Calculations with PET-OMat-S in UPET determine which share of Hf replaced by Zr brings the lattice parameter b of Hf2Si3Ge (C2) to 8.7904 Å, within 0.0030 Å. The available settings are restricted to 0, 25, 50, 75 and 100 %.

A first calculation at 50 % gives 8.7652 Å. The value is too low. With a single run the direction is unknown, so a second run follows at 0 %, giving 8.7271 Å.

A straight line through the last two runs reaches the target at about 83 %. The nearest available setting is 75 %, which gives 8.7772 Å. By a linear estimate through the last two points, the target lies at about 95 %. The next run uses 100 % and yields 8.7905 Å. The result matches 8.7904 Å within the tolerance. The search ends here.